### Finding the strain along [100] under uniaxial stress at which NiAuSn (I4/mmm) reaches a target volume per atom

For NiAuSn (I4/mmm), the aim is to find the strain along [100] under uniaxial stress at which the volume per atom comes to 17.90 Å³, within 0.01 Å³, using SevenNet-0 calculations in SevenNet 0.13.0. Only the settings -1.5, -0.75, 0, +0.75 and +1.5 % were available for the runs.

Starting at -0.75 %, the calculation gives 17.80 Å³. It is known that stretching a crystal usually gives it more volume. With the present value too low, the next run therefore uses 0 %, which yields 17.84 Å³. The last step went the right way but not far enough, so the next run is at +0.75 %, further on. It gives 17.87 Å³. Drawing a straight line through the last two results puts the target at about +1.50 %, so the next run is at +1.5 %, the nearest setting available. It gives 17.90 Å³. The tolerance is satisfied at this point, which concludes the search.